Calculations with PET-OMAD-S in UPET are used to establish the pressure that gives Sr (fcc) a lattice parameter a of 5.702 Å, to within 0.010 Å. Only the settings 0, 0.5, 1 and 1.5 GPa can be used for runs.

The search is begun at 0 GPa, where 5.924 Å is found. So far the value is too high. It is known that pressure usually shortens the lattice parameters, and the search is therefore moved to 1 GPa, where 5.773 Å results. A linear estimate from the last two results places the target near 1.47 GPa. The closest setting available is 1.5 GPa, which yields 5.709 Å. The result agrees with the target, 5.702 Å, to within the tolerance. The search is therefore stopped.

The runs described above are listed below in the order in which they were carried out.

```
pressure (GPa)	a (Å)
0	5.924
1	5.773
1.5	5.709
```